### Finding a wanted band gap among crystals that contain aluminium

Find one of 11 crystals that contain aluminium whose band gap is 0.710 eV, within 0.030 eV. You compute the candidates one after another using LDA in CP2K. The structures come from an earlier relaxation with PBEsol, not with the method used here. The table gives the mean atomic mass, already known, for every candidate.

```
candidate    structure  mean atomic mass (u)
AlGa3SbAsP2       Amm2                    62
ScAlO3             R3c                    24
Sc3Al2N5          C2/m                    26
ScAlN2           Fd-3m                    25
Sc2Al2SiC2         R3m                    28
V2Al3As3           R32                    51
Al5InSbN5         P3m1                    37
AlIn2BN4          P3m1                    40
AlFe2Sn        Heusler                    64
Sc2Al3In2N7        R3m                    36
TiCrAlC          P-3m1                    35
```

For crystals that contain aluminium, previous calculations show that mean atomic mass and band gap mostly move in opposite directions. A higher mean atomic mass thus points to a smaller band gap, and we choose accordingly.

First you compute Sc3Al2N5 and get 0.444 eV.

That is too low, so the next candidate has a lower mean atomic mass: ScAlO3, with 24 u. It gives 4.643 eV.

To bring the value down, you take ScAlN2, with a higher mean atomic mass (25 u), and obtain 0.728 eV.

That matches the target of 0.710 eV, and the search ends after three runs.